**Selection of crystals of three elements by band gap**

The search seeks, among 12 crystals of three elements, one with a band gap of 0.53 eV to within 0.10 eV, calculating each candidate in turn with rSCAN in VASP. Before these calculations, the structures were relaxed with PBE.

Each candidate's mean atomic mass, known in advance, is given below.

```json
[
  {"candidate": "GdMn2Sb2 (P-3m1)", "mean atomic mass (u)": 102.13},
  {"candidate": "Sr2SnS4 (Ama2)", "mean atomic mass (u)": 60.31},
  {"candidate": "Ta3Mn3Al2 (R3m)", "mean atomic mass (u)": 95.20},
  {"candidate": "ScBN2 (R3m)", "mean atomic mass (u)": 20.95},
  {"candidate": "TiTaB2 (R-3m)", "mean atomic mass (u)": 62.61},
  {"candidate": "GeSn3C6 (Cm)", "mean atomic mass (u)": 50.08},
  {"candidate": "W3Si5Ge (Cm)", "mean atomic mass (u)": 84.95},
  {"candidate": "AlGa4P5 (I-4m2)", "mean atomic mass (u)": 46.07},
  {"candidate": "ScInO3 (R3c)", "mean atomic mass (u)": 41.55},
  {"candidate": "CuAgO (Cmme)", "mean atomic mass (u)": 62.47},
  {"candidate": "GaInN2 (Pmn2_1)", "mean atomic mass (u)": 53.14},
  {"candidate": "Sr2IN (R-3m)", "mean atomic mass (u)": 79.04}
]
```

The choice is guided by earlier results for crystals of three elements, in which the band gap is mostly smaller where the mean atomic mass is higher.

The first candidate, ScBN2, gives a band gap of 2.85 eV. Too high, so the search turns to a higher mean atomic mass, choosing CuAgO (62.47 u), which gives 0.50 eV. This crystal meets the criterion, and the search concludes after two runs.